Finding the pressure that gives SiS2 (P3_221) the wanted birefringence

The target was a birefringence of 0.184 for SiS2 (P3_221), with a tolerance of 0.001, and the setting to find was the pressure. All runs used PBEsol in VASP. Only the settings 0, 1.5, 3 and 4.5 GPa were available for runs, so I could not check anything in between.

The first run, at 3 GPa, gave 0.181.
This was too low. With only one result I could not tell which way to move, so the second run was at 1.5 GPa, giving 0.175.
The step had been in the wrong direction, so I turned around and ran 4.5 GPa on the other side. That gave 0.184.
With that run inside the tolerance, the search was complete after three runs.